Here the question is at what thickness of a film with (100) faces the ionisation energy of MgF2 (rutile) comes to 9.17 eV within 0.01 eV, and it is answered by PBEsol+D3 calculations run in SIESTA 5.4.2. At 4.7, 7, 9.4 and 11.7 Å, and at no other setting, runs could be performed.

At 4.7 Å, the initial value is 9.15 eV. At the outermost setting the value already fell short of the target, which leaves settings on one side only. Of these, 7 Å is run next, with a result of 9.18 eV. That is close enough to 9.17 eV, and the search concludes after two runs.